The aim here is to find the pressure at which CaO (rock salt) has a density of 3.71 g/cm³, within 0.02 g/cm³. The calculations use r2SCAN in VASP. Keep in mind that results exist only at 0, 5, 10, 15 and 20 GPa.

The search begins at 0 GPa, with a result of 3.36 g/cm³. So far the result is too low. We know that pressure raises the density, so the search moves to 5 GPa. That run gives 3.49 g/cm³. From the last two runs, a linear estimate gives roughly 13.5 GPa. The next run is at 15 GPa, the nearest available, and gives 3.72 g/cm³. This lands within the tolerance around the target of 3.71 g/cm³, so no further runs are needed.

Here are all the runs described above, in the order they were made.

| pressure (GPa) | density (g/cm³) |
|---|---|
| 0 | 3.36 |
| 5 | 3.49 |
| 15 | 3.72 |